The question was at which share of Cl replaced by Br the band gap of MgCl2 (single layer) reached 7.07 eV, within 0.06 eV. We answered it with r2SCAN+D3(BJ) calculations in GPAW. The crystal structures had been relaxed with PBEsol before these calculations. Runs were possible only at 0, 16.7, 66.7, 83.3 and 100 %.

A first run at 83.3 % came out at 5.90 eV. This was too low. With one run only, the direction was unknown. A run at 66.7 % gave 6.16 eV. The result improved but did not reach the target. At 16.7 %, further along, we got 6.67 eV.

The direction was right and the step too short. So we tried 0 %, further on. The value was 7.11 eV. The result was close enough to the target of 7.07 eV. The search ended after four runs. An interpolation between the runs placed exactly 7.07 eV at about 1.5 %.